### Biaxial strain in the (001) plane needed for a chosen density in GeO2 (C2/c)

Question: at which biaxial strain in the (001) plane does the density of GeO2 (C2/c) reach 3.654 g/cm³, within 0.005 g/cm³? We answer this with PET-OMAD-S calculations in UPET 0.3.1. Only the settings -0.5, 0, +0.5 and +1 % are available for runs.

At +0.5 %, the first calculation gives 3.625 g/cm³.

So far the result is too low. From physics, stretching a crystal usually lowers its density. The next setting is chosen on the side this points to. 0 % gives 3.654 g/cm³.

We have our setting. 0 % yields 3.654 g/cm³, within range of 3.654 g/cm³, after two runs.